The volume per atom of HfNiSn (half-Heusler) should come to 17.93 Å³, within 0.01 Å³. I search over the share of Hf replaced by Zr, with LDA in Quantum ESPRESSO 7.5. I have no settings other than 0, 25, 50, 75 and 100 % to work with.

First run, at 50 %: 18.04 Å³. That is above the target. I cannot yet tell the direction, so I run 25 % as well. Result: 17.97 Å³. A linear estimate gives about 11 %. I take 0 %, the nearest setting, and get 17.93 Å³. That meets the target of 17.93 Å³, and I end the search.